Target: a mean nearest-neighbour distance of 2.8894 Å for SrPbAsI (Pmm2), within 0.0030 Å. The setting varied is pressure, and each run uses PBEsol in Quantum ESPRESSO. Runs can be performed only at 0, 0.5, 1, 1.5 and 2 GPa.

First run: 2.9305 Å at 0 GPa.

1 GPa is chosen next because the value is too high and pressure usually brings the atoms closer together. It gives 2.9019 Å.

Drawing a straight line through the last two results gives about 1.44 GPa, so the next run is at 1.5 GPa, the nearest setting. It gives 2.8882 Å.

The result is close enough to the target, and no further runs are needed.